Our target is a mean nearest-neighbour distance of 2.523 Å for W2MoSi6 (C222), with a tolerance of 0.001 Å. The setting we vary is the biaxial strain in the (001) plane, and each run uses PET-OMAD-S+D3(BJ) in UPET. Calculations are available only at the following settings: -1, -0.5, 0, +0.5 and +1 %.

The first run, at 0 %, gives 2.530 Å.

The value is too high. With only one run we cannot tell the direction, so we try +0.5 % next and get 2.527 Å.

Fitting a straight line to the last two runs places the target at about +1.17 %. We take +1 %, the nearest available setting, which yields 2.523 Å.

That is close enough to 2.523 Å to fall within the tolerance, and the search stops after three runs.